**Tuning the lattice parameter a of Mo2TeS3 (single layer) by share of S replaced by Se**

The aim here is a lattice parameter a of 3.30 Å for Mo2TeS3 (single layer), accurate to 0.01 Å, and the setting to vary is the share of S replaced by Se. All runs use PBE in CP2K. We should keep in mind that runs can only be made at the following settings: 0, 33.3, 66.7 and 100 %.

We begin at 33.3 % and obtain 3.33 Å. We are too high, but one run does not show which direction lowers the value. A second run at 0 % gives 3.30 Å. That lies within the tolerance of the target, so the search ends here.